# Matching a target shear modulus within a set of crystals of space group Imm2 that contain nitrogen

The question here is which of 11 crystals of space group Imm2 that contain nitrogen has a shear modulus of 248.47 GPa to within 8.00 GPa. We calculate the shear modulus candidate by candidate with r2SCAN, using the unnamed code. Earlier calculations give the formation energy for every candidate, as summarised in the following table.

```
candidate  formation energy (eV/atom)
Ga5AsP3N                        -0.39
Ga2InN3                         -0.43
Al5AsP3N                        -0.72
ScGa2N3                         -0.99
TaVN2                           -1.31
TiSnP2N6                        -0.52
YSc2In2N5                       -1.19
VMoN2                           -0.91
VWN2                            -0.86
NbMoN2                          -0.90
In5AsP3N                        -0.23
```

We are guided by earlier results for crystals of space group Imm2 that contain nitrogen, in which a higher formation energy mostly came with a lower shear modulus.

For Ga5AsP3N, the first candidate, we obtain 59.85 GPa. Since the value is too low, the next candidate should have a lower formation energy. We chose YSc2In2N5, with -1.19 eV/atom, and found 117.13 GPa. To bring the result up, we pick a crystal with a lower formation energy, namely TaVN2 (-1.31 eV/atom), and obtain 255.31 GPa. This meets the target of 248.47 GPa within the tolerance, so the search ends with this crystal.